### Y2Sc3InN6 (Cm): setting the mean nearest-neighbour distance by means of the biaxial strain in the (001) plane

Which biaxial strain in the (001) plane brings the mean nearest-neighbour distance of Y2Sc3InN6 (Cm) to 2.2868 Å, within 0.0030 Å, was established by successive SevenNet-0 calculations with SevenNet. Only the settings -3.6, -2.4, -1.2 and 0 % can be examined, as the runs are restricted to these values.

The first calculation, at -3.6 %, gives 2.2349 Å. Because stretching a crystal usually moves its atoms apart, a result that is too low points to the side of the range where -1.2 % lies, and the run at that setting gave 2.2701 Å. From the last two runs, a linear estimate puts the target at roughly -0.1 %. The closest setting that can be used is 0 %, where the value is 2.2857 Å. That result falls within the tolerance, which brought the search to an end.

In the table below, the runs described above appear in the sequence in which they were performed.

```
strain (%)  mean nearest-neighbour distance (Å)
-3.6                                     2.2349
-1.2                                     2.2701
0                                        2.2857
```